Here we search for the pressure that gives ZnCu (CsCl type) a Drude plasma energy of 9.918 eV, to within 0.010 eV. The calculations are done with PBEsol, using GPAW. The settings available to us are limited to 0, 4, 8 and 12 GPa, so the search has to stay within these values.

We begin at 12 GPa. This first run gives 9.994 eV. A value that is too high at an extreme setting narrows the search a good deal: only the settings on one side are left. Following this, we move on to 4 GPa. The calculation gives 9.841 eV.

A linear estimate from the last two runs puts the target at about 8.0 GPa. The nearest setting we can use is 8 GPa, which gives 9.923 eV. That result lies within the tolerance, and we can stop here. The search took three runs.